Here is the question. At which pressure does the mean nearest-neighbour distance of SrAgOF (P4/nmm) reach 2.482 Å, within 0.003 Å? We answer it with PBE calculations in VASP. There are runs at 0, 2, 4 and 8 GPa. Those are the only settings we can use.

Start with 0 GPa. The value comes out at 2.496 Å.

The value came out too high. What we know is that pressure usually brings the atoms closer together. So 2 GPa is the sensible next step. It gives 2.481 Å.

That is close enough to the target. The search took two runs.

An interpolation between the runs puts exactly 2.482 Å at roughly 1.87 GPa.